## Finding a crystal with a given minimum direct gap among crystals of space group P2/m that contain oxygen

This study searches among 15 crystals of space group P2/m that contain oxygen for one with a minimum direct gap of 4.063 eV, to within 0.100 eV, calculating candidates one by one with PBE0@PBE in GPAW 26.7.0. The calculations start from structures that had previously been relaxed with r2SCAN. For all candidates, the mean atomic mass is known in advance, as shown below.

```
candidate,mean atomic mass (u)
Mg4HfSnO8,37.32
SiGe3O8,31.16
HfZn4SnO8,49.05
HfGe4SnO8,51.12
Zr3SiO8,35.81
Si3GeO8,23.74
HfCd4SnO8,62.49
Mg2ZnCd3O6,45.60
SiSn3O8,42.68
Y4AsClO4,53.00
TaNbO5,50.55
HfSi3O8,32.56
Si3SnO8,27.58
Nb2O5,37.97
WTeO6,50.93
```

Among crystals of space group P2/m that contain oxygen, a higher mean atomic mass has mostly gone together with a smaller minimum direct gap in earlier results, and the search uses this as a guide.

The first candidate is HfCd4SnO8, and its minimum direct gap comes out as 3.118 eV. Since the last result is too low, Y4AsClO4 is chosen next for its lower mean atomic mass of 53.00 u. The calculation gives 2.698 eV. The result for Y4AsClO4 went in the opposite direction to what the rule of thumb suggests, so the mean atomic mass is not the whole story. We go on with the search. Since the last result is too low, SiSn3O8 is chosen next for its lower mean atomic mass of 42.68 u. The calculation gives 4.013 eV. This crystal meets the requirement, and the search is complete after three runs.